The question addressed was at which biaxial strain in the (001) plane the strain normal to the plane of Mn5Pt2Re (P4/mmm) attains −1.07 %, within 0.20 %. It was answered by PBE calculations performed with the unnamed plane-wave code. No runs can be carried out except at -3, -1.5, +1.5 and +3 %.

The starting point was −3 %, for which 2.37 % was found. So far the result is too high. It is known that a crystal that is stretched in a plane usually gets thinner across it. Accordingly, −1.5 % is chosen as the next setting, and 1.17 % is obtained.

Drawing a straight line through the last two points yields about +1.3 % for the target. The next run was therefore performed at +1.5 %, giving −0.99 %. The target of −1.07 % is thus met within the tolerance, and the search is ended after three runs.

In the table below, each run described above is given in the order of execution.

| strain (%) | normal strain (%) |
|---|---|
| −3 | 2.37 |
| −1.5 | 1.17 |
| 1.5 | −0.99 |